Adjusting strain along [11-20] under uniaxial stress to reach a chosen minimum direct gap in Si7SnC8 (R3m)

For Si7SnC8 (R3m), I searched for the strain along [11-20] under uniaxial stress that brings the minimum direct gap to 2.059 eV ± 0.005 eV. All runs used PBE in VASP. Calculations can be carried out at -1, 0, +1 and +2 % and at no other setting.

At 0 %, the first result was 2.033 eV. With the value too low and only one run done, I chose +2 % as a probe. It gave 2.056 eV. The result lies within the tolerance of the target, so no further runs are needed.